We looked for the share of In replaced by Al that brings the lattice parameter b of GaIn3Te3Se (Immm) to 6.13 Å, with a tolerance of 0.02 Å, using r2SCAN in VASP. The calculations could be done at 0, 33.3, 66.7 and 100 % only.

The run at 66.7 % comes out at 5.91 Å. The result is too low. With only one point the direction is unclear, so we checked 33.3 % as well: 6.04 Å.

A straight line through the last two runs reaches the target at about 10 %. The nearest setting we can use is 0 %, and it gives 6.13 Å. We stopped here, since this result is within the tolerance. In total the search took three runs.